Finding a crystal with a chosen work function among films that contain cadmium

This search looks among 11 films that contain cadmium for one whose work function is 4.22 eV within 0.04 eV, calculating candidates one by one with PBEsol in VASP 6.6.1. The mean nearest-neighbour distance of each candidate is known from earlier calculations and is listed in the following table.

| candidate | crystal structure | film | mean nearest-neighbour distance (Å) |
|---|---|---|---|
| Mg10CdPb(10-10) | P-62m | 9.5 Å | 2.97 |
| CdSnSe2(110) | P4/mmm | 8.7 Å | 2.81 |
| CaCd3(111) | Cu3Au type | 10.5 Å | 3.11 |
| CaCdAu2(110) | Heusler | 9.7 Å | 2.90 |
| CaCd(110) | CsCl type | 13.3 Å | 3.21 |
| CdAuSn2(10-10) | P-3m1 | 7.8 Å | 2.78 |
| Li10Cd5Cu2Ag3(100) | – | 11 Å, Cu at the surface | 2.68 |
| ZrCd2(110) | I4/mmm | 4.4 Å | 2.96 |
| MgCdSe2(11-20) | R-3m | 5.9 Å | 2.70 |
| NaCd(010) | Pmmn | 10.5 Å | 3.07 |
| Mg6CdAg(10-11) | – | 7 Å, Ag at the surface | 2.86 |

The choice of candidates was guided by earlier results for films that contain cadmium, in which a larger mean nearest-neighbour distance mostly came with a smaller work function.

The search starts with CaCd3(111), for which the work function is 3.35 eV. With the result too low, the search moves to CdSnSe2(110), whose mean nearest-neighbour distance of 2.81 Å is smaller, and obtains 4.21 eV. This crystal therefore meets the target of 4.22 eV, which completes the search after two runs.